This memo tracks a search through 15 crystals that contain oxygen for a maximum zone-centre phonon frequency without LO shift of 647.07 cm⁻¹, within 20.00 cm⁻¹. Each candidate is run separately with PBE+U in VASP. We already have the volume per atom of every candidate from earlier calculations. The table sums it up.

```json
[
  {"candidate": "Ce3ZrO8", "structure": "P4/mmm", "volume per atom (Å³)": 13.2},
  {"candidate": "BaTiSO2", "structure": "P4/mmm", "volume per atom (Å³)": 16.8},
  {"candidate": "Zr2GeO6", "structure": "C222", "volume per atom (Å³)": 22.9},
  {"candidate": "HfSnO3", "structure": "cubic perovskite", "volume per atom (Å³)": 14.2},
  {"candidate": "CaMoPb2O6", "structure": "Fm-3m", "volume per atom (Å³)": 14.6},
  {"candidate": "Zn6WO8", "structure": "Fm-3m", "volume per atom (Å³)": 10.8},
  {"candidate": "CsLiWO4", "structure": "F-43m", "volume per atom (Å³)": 22.4},
  {"candidate": "CoAgO2", "structure": "R-3m", "volume per atom (Å³)": 11.2},
  {"candidate": "CsLiMoO4", "structure": "F-43m", "volume per atom (Å³)": 22.1},
  {"candidate": "CsLiCrO4", "structure": "F-43m", "volume per atom (Å³)": 19.9},
  {"candidate": "Ba2CaMoO6", "structure": "Fm-3m", "volume per atom (Å³)": 15.3},
  {"candidate": "ZnCdO2", "structure": "P3m1", "volume per atom (Å³)": 14.3},
  {"candidate": "MgZnO2", "structure": "P3m1", "volume per atom (Å³)": 11.9},
  {"candidate": "ScAlIn2O4", "structure": "P-3m1", "volume per atom (Å³)": 13.5},
  {"candidate": "ScAlCu2O4", "structure": "P-3m1", "volume per atom (Å³)": 11.7}
]
```

The choice is guided by earlier results for crystals that contain oxygen, where a larger volume per atom usually came with a higher maximum zone-centre phonon frequency without LO shift.

First up is ScAlCu2O4, with a maximum zone-centre phonon frequency without LO shift of 727.60 cm⁻¹. Too high. Next is Zn6WO8, whose volume per atom is smaller at 10.8 Å³, and it gives 585.99 cm⁻¹. Linear estimate from the last two results: a volume per atom of about 11.2 Å³. Among the candidates left, CoAgO2 is closest (11.2 Å³) and gives 644.50 cm⁻¹. The search is done, since this crystal is the match. Total: three runs.